# Screening crystals of space group P-3m1 that contain cobalt by shear modulus

The target is a shear modulus of 52 GPa, within 1 GPa, and the candidates are 11 crystals of space group P-3m1 that contain cobalt. Calculations with EAM in LAMMPS are run for one of them at a time.

From earlier calculations we already know the mean nearest-neighbour distance of every candidate. They are collected here.

| candidate | mean nearest-neighbour distance (Å) |
|---|---|
| Fe3Co2Pt | 2.440 |
| FeCo3 | 2.511 |
| Co2NiCu3 | 2.508 |
| AlFe2Co3 | 2.435 |
| Co5Pd | 2.507 |
| Co2NiW3 | 2.596 |
| CoAg | 2.585 |
| Fe3Co2Ni | 2.454 |
| Fe3Co2Pd | 2.466 |
| CoNi2 | 2.492 |
| CoCu5 | 2.538 |

In earlier results for crystals of space group P-3m1 that contain cobalt, the mean nearest-neighbour distance and the shear modulus mostly move in opposite directions: a larger mean nearest-neighbour distance tends to come with a lower shear modulus. This informs which candidate we take.

We start with Co5Pd, which gives 60 GPa. That is too high, so we turn to a crystal with a larger mean nearest-neighbour distance: CoCu5, whose mean nearest-neighbour distance is 2.538 Å. It gives 52 GPa. This is the crystal we were looking for, and the search ends here.